The question: at which biaxial strain in the (0001) plane does the volume per atom of Bi2Se3 (R-3m) reach 28.392 Å³, within 0.030 Å³? Calculations with PBE+D3(BJ) in VASP answer it. Runs are available only at -0.8, 0, +0.8 and +1.6 %.

First run: at 0 %, the result is 28.194 Å³.

At this point the value is too low. A known fact helps here: stretching a crystal usually gives it more volume. It points the search toward +0.8 %. The value for +0.8 % is 28.391 Å³.

This falls within the tolerance. No further runs are needed.